This search looks for the biaxial strain in the (100) plane at which the mean nearest-neighbour distance of Si3Ge (P-4m2) equals 2.357 Å within 0.002 Å. Each run is a PET-MAD-S 1.6 calculation in UPET 0.3.1. Only the following settings can be used for a run: -1, 0, +1 and +2 %.

The run at 0 % comes first and gives 2.370 Å.

At this point the result was too high. It is known that stretching a crystal usually moves its atoms apart, so the next run used -1 % and gave 2.356 Å.

This result is close enough to the target of 2.357 Å, and I end the search after two runs.